One candidate at a time, LDA calculations in GPAW give the ionisation energy of 9 films with (0001) faces, with the aim of reaching 6.982 eV within 0.200 eV. Before these calculations, the structures were relaxed with PBEsol. The table below collects the band gap of the candidates, as found in earlier calculations.

```
candidate      crystal structure                     film  band gap (eV)
YIn3O6(0001)                   –   10 Å, Y at the surface          1.832
ScAl5O9(0001)                  –  13 Å, Sc at the surface          1.974
Ga2O3(0001)                 R-3c                    4.5 Å          2.421
SiO2(0001)                P3_221                    9.1 Å          3.791
GeO2(0001)                P3_121                    7.6 Å          2.711
Si3N4(0001)               P6_3/m                    7.3 Å          1.899
SiGe(0001)                  R-3m         19.2 Å, H-capped          0.701
Ge3N4(0001)               P6_3/m                    7.7 Å          0.808
Y2O3(0001)                 P-3m1                    5.8 Å          3.858
```

For films with (0001) faces, earlier results indicate that the band gap and the ionisation energy tend to rise together: a larger band gap mostly means a higher ionisation energy. The choice of candidates follows this.

For the first candidate, Si3N4(0001), the calculated ionisation energy is 6.052 eV. The result is too low. Turning to a larger band gap, the next candidate is GeO2(0001) (2.711 eV), which gives 8.505 eV. According to a straight line through the last two results, a band gap of about 2.207 eV should meet the target. The closest of the remaining crystals is Ga2O3(0001), with 2.421 eV, which gives 6.544 eV. For reference, the band gap sought lies in the interval from 2.421 eV to 2.711 eV, as follows from the results so far and the rule used to choose candidates. The untried candidates all lie outside this interval. The search therefore closes without a match, and the closest computed value is 6.544 eV, for Ga2O3(0001).